This section determines the biaxial strain in the (0001) plane at which the strain normal to the plane of HfSe2 (CdI2 type) reaches −1.5 %, within 0.1 %. The answer is obtained from rev-vdW-DF2 calculations in CP2K. The available runs are restricted to the settings -3, -1.5, +1.5 and +3 %.

Starting at −1.5 %, the calculation returns 0.7 %.

The last value was too high. Because a crystal that is stretched in a plane usually gets thinner across it, the search continued at +3 %, where the value is −1.5 %. This meets the target within the tolerance, and the search is concluded.